The task is to pick out, from 12 crystals of two elements, one that has a band gap of 0.52 eV within 0.10 eV. We calculate the band gap for a single candidate at a time with LDA, run in Elk. It is important to know that the atomic positions and cell shapes came from an earlier relaxation with HSE06+D3. For each candidate the mean atomic mass is known in advance, as the following table shows.

```
candidate  structure  mean atomic mass (u)
MoSe2       P6_3/mmc                 84.63
SnS2          P6_3mc                 60.94
CO2             Pa-3                 14.67
ZrSe2           R-3m                 83.06
Sb2Te3         P-3m1                125.26
HfSe2      CdI2 type                112.14
MoS2        P6_3/mmc                 53.36
SnSe2      CdI2 type                 92.22
SiS2       CdI2 type                 30.74
SnS2       CdI2 type                 60.94
HfSe2           R-3m                112.14
AsCl3            R-3                 45.32
```

Earlier results for crystals of two elements show that those with a higher mean atomic mass mostly have a smaller band gap, and we can use this to guide our choice.

A first calculation for SnS2 (CdI2 type) gives 1.39 eV. The result is too high. Following our rule, we turn to MoSe2, which has a higher mean atomic mass of 84.63 u, and obtain 0.86 eV. From a linear estimate based on the last two results, the target lies at a mean atomic mass of about 99.83 u. Among those left, SnSe2 is nearest (92.22 u) and gives 0.57 eV. So this is the crystal we were looking for, with a result close enough to 0.52 eV. The search took three runs.